Biaxial strain in the (110) plane as a control on the in-plane stress of Rh (fcc)

I sought the biaxial strain in the (110) plane at which the in-plane stress of Rh (fcc) comes to 3.450 GPa with a tolerance of 0.600 GPa, running GFN1-xTB calculations in tblite 0.8.0 at several settings. The available data are limited to the settings -2, -1, +1 and +2 %.

I started the search at -1 %, where the value comes out as -3.199 GPa. The search has so far produced a value that is too low. As more stretching needs more tensile stress, the setting to try next is +1 %. Its result is 3.145 GPa. This lies within the tolerance of the target, so I end the search here, after two runs.